At which strain along [0001] under uniaxial stress does the volume per atom of Al5GaN6 (P31m) reach 10.54 Å³, within 0.01 Å³? We answered this with calculations using PBEsol in Quantum ESPRESSO. The available runs are restricted to -4.5, -3, -1.5 and 0 %, and intermediate settings were not computed.

A first calculation at -3 % yields 10.45 Å³.

So far the result is too low. Because stretching a crystal usually gives it more volume, the search continued with -1.5 % and obtained 10.54 Å³. The result falls within the tolerance, so no further runs are needed. In total the search took two runs.